## Screening films that contain mercury for a target band gap

Question: which of 11 films that contain mercury reaches a band gap of 2.20 eV, to within 0.06 eV? Candidates are run one after another with r2SCAN in VASP.

Earlier calculations have already provided the mean nearest-neighbour distance for all candidates. They are:

```
candidate         crystal structure    film  mean nearest-neighbour distance (Å)
KHg2(110)                      Imma   4.3 Å                               3.2371
MgHgTe2(11-20)                  R3m   6.9 Å                               2.7652
MgHg2S3(11-20)                 P3m1   4.1 Å                               2.4203
Hg5TeSe4(100)                 I-4m2   4.4 Å                               2.6164
Cd5HgS6(010)                     Cm  12.6 Å                               2.5021
ZnHgS2(11-20)                   R3m   4.0 Å                               2.3130
Hg2TeS(11-20)                   R3m   6.6 Å                               2.5935
HgCdTe2(11-20)                 P3m1  11.5 Å                               2.7976
MgHg2Te2S(11-20)               P3m1   4.5 Å                               2.5786
HgTe(110)               zinc blende  13.8 Å                               2.7793
Zn2CdHg3Te6(010)                 Cm  13.4 Å                               2.6957
```

Among films that contain mercury, a larger mean nearest-neighbour distance has mostly gone with a smaller band gap in earlier results, and the search uses that as a guide.

A first calculation for Hg5TeSe4(100) gives a band gap of 1.23 eV. The result is below the target, so the next candidate should have a smaller mean nearest-neighbour distance. ZnHgS2(11-20), with 2.3130 Å, comes out at 2.21 eV. This is the crystal the search was after, found after two runs.